# How the shear strain between [110] and [001] must be set to reach the wanted band gap in BaSrTi2O6 (P4/mmm)

Which shear strain between [110] and [001] gives BaSrTi2O6 (P4/mmm) a band gap of 1.74 eV, within 0.01 eV? Runs with PBE in VASP settle this. The runs are restricted to 0, +2.25, +4.5 and +6.75 %, and no other settings are available.

We start at +2.25 % and obtain 1.69 eV.

The result is too low. To find the direction a second run is needed: at 0 % it gives 1.74 eV.

That lies within the tolerance, and the search is complete after two runs.